# Which of the crystals of space group R3m has the wanted minimum optical phonon frequency: work so far

Among 10 crystals of space group R3m, we want one with a minimum optical phonon frequency of 55 cm⁻¹, accepting a deviation of up to 2 cm⁻¹. The candidates are run one by one with PBE+D3 in SIESTA 5.4.2.

Previous calculations supply the mean nearest-neighbour distance of each candidate. They are summarised in the following table.

```json
[
  {"candidate": "Mg2PCl", "mean nearest-neighbour distance (Å)": 2.482},
  {"candidate": "BiSbTe2Se", "mean nearest-neighbour distance (Å)": 3.032},
  {"candidate": "MgZnSe2", "mean nearest-neighbour distance (Å)": 2.502},
  {"candidate": "Al2PN", "mean nearest-neighbour distance (Å)": 2.040},
  {"candidate": "InTe", "mean nearest-neighbour distance (Å)": 2.843},
  {"candidate": "Sb2TeSeS", "mean nearest-neighbour distance (Å)": 2.899},
  {"candidate": "Al2GaIn2Sb5", "mean nearest-neighbour distance (Å)": 2.721},
  {"candidate": "GaInSe2", "mean nearest-neighbour distance (Å)": 2.595},
  {"candidate": "InSe", "mean nearest-neighbour distance (Å)": 2.693},
  {"candidate": "InS", "mean nearest-neighbour distance (Å)": 2.561}
]
```

A useful guide comes from earlier results for crystals of space group R3m: where the mean nearest-neighbour distance is larger, the minimum optical phonon frequency is mostly lower.

The first candidate is Mg2PCl, and its minimum optical phonon frequency comes out as 76 cm⁻¹. The result is above the target, which points to a crystal with a larger mean nearest-neighbour distance. Next is InSe (2.693 Å), giving 41 cm⁻¹. The last two results define a straight line that reaches the target at a mean nearest-neighbour distance of about 2.609 Å. Among those left, GaInSe2 is closest (2.595 Å), and its result is 47 cm⁻¹. Drawing a straight line through the last two results, we expect the target at a mean nearest-neighbour distance of roughly 2.464 Å. MgZnSe2, with 2.502 Å, is the nearest remaining candidate and gives 56 cm⁻¹. This is within the tolerance, so this crystal is the one sought.